The search seeks, among 12 sheets that contain iodine, one with a band gap of 2.48 eV to within 0.20 eV, calculating each candidate in turn with PBEsol in VASP. For each candidate, the mean nearest-neighbour distance from earlier calculations is as follows.

| candidate | mean nearest-neighbour distance (Å) |
|---|---|
| MnICl | 2.649 |
| BaSrI2F2 | 2.832 |
| BaIF | 2.952 |
| CuTe2I | 2.539 |
| Zn6P3ICl2 | 2.344 |
| Bi2I5Br | 2.996 |
| Fe2AsI | 2.469 |
| Co2AsI | 2.316 |
| CoICl | 2.495 |
| ZrTe2I2 | 2.843 |
| NiICl | 2.496 |
| GeSnPI | 2.625 |

In earlier results for sheets that contain iodine, those with a larger mean nearest-neighbour distance mostly showed a larger band gap. Candidates are chosen with this in mind. GeSnPI is taken first and gives 1.01 eV. To raise the result, ZrTe2I2, with a larger mean nearest-neighbour distance of 2.843 Å, is calculated next: 0.99 eV. With ZrTe2I2 the result moved away from the target, so mean nearest-neighbour distance is an imperfect guide. Since the value is too low, Bi2I5Br follows, with its larger mean nearest-neighbour distance of 2.996 Å. The result is 2.58 eV. The search ends here, as this crystal fulfils the requirement.